### Finding the right pressure for the lattice parameter a of Mn3Ni7PdPt (Pmmm)

The aim was a lattice parameter a of 3.632 Å for Mn3Ni7PdPt (Pmmm), within 0.001 Å, by adjusting the pressure. All runs were PBEsol calculations in Quantum ESPRESSO. We can run at 0, 1.5, 3 and 6 GPa, but not at anything in between or beyond those.

At 0 GPa, the starting point, the result was 3.644 Å.

So far the value had come out too high. As pressure usually shortens the lattice parameters, the sensible next step was 3 GPa, and that run gave 3.630 Å.

Since the target falls between what 0 GPa and 3 GPa gave, I did a run at 1.5 GPa, which lies between the two, and got 3.637 Å.

None of the available settings gets within the tolerance. The target of 3.632 Å sits between the results for 1.5 GPa and 3 GPa, adjacent settings, and the better of them is 3 GPa with 3.630 Å. A linear interpolation suggests the target would be reached at about 2.6 GPa.

In case it's useful, here is the full set of runs, in the order they were done.

| pressure (GPa) | a (Å) |
|---|---|
| 0 | 3.644 |
| 3 | 3.630 |
| 1.5 | 3.637 |